# Selecting from crystals that contain nitrogen by elastic constant C33

Among 9 crystals that contain nitrogen, we look for an elastic constant C33 of 203 GPa, to within 20 GPa, running PET-OMat-S in UPET for one candidate after another. Known values of the formation energy, from earlier calculations, for each candidate:

<table>
<tr><th>candidate</th><th>structure</th><th>formation energy (eV/atom)</th></tr>
<tr><td>NbFeN2</td><td>P-4m2</td><td>-0.4411</td></tr>
<tr><td>Al4GaBN6</td><td>P3m1</td><td>-1.0928</td></tr>
<tr><td>YSc2AlN4</td><td>I4/mmm</td><td>-1.5771</td></tr>
<tr><td>Ta2Nb2VN5</td><td>P-6m2</td><td>-1.1510</td></tr>
<tr><td>MgSc2N</td><td>P6_3/mmc</td><td>-0.9949</td></tr>
<tr><td>Ti2Ta2VN5</td><td>P-6m2</td><td>-1.3168</td></tr>
<tr><td>Y3Sc2InN6</td><td>P3m1</td><td>-1.4722</td></tr>
<tr><td>ZrTiVN3</td><td>P3m1</td><td>-1.4854</td></tr>
<tr><td>AlBAsN</td><td>R3m</td><td>-0.5756</td></tr>
</table>

The choice is guided by earlier results for crystals that contain nitrogen: where the formation energy is higher, the elastic constant C33 is mostly lower.

1. The first candidate is Al4GaBN6, and its elastic constant C33 comes out as 422 GPa.
2. With the value too high, NbFeN2 is tried next for its higher formation energy of -0.4411 eV/atom. Result: 177 GPa.
3. Drawing a straight line through the last two points suggests a formation energy of roughly -0.5103 eV/atom, so AlBAsN (-0.5756 eV/atom) is next. It gives 318 GPa.

Outcome: no crystal found. The results and the guiding rule point to a formation energy between -0.5756 eV/atom and -0.4411 eV/atom for the wanted crystal, with 203 GPa as the aim, yet no untried candidate lies in that interval. Runs made: three runs. Closest result: 177 GPa, for NbFeN2.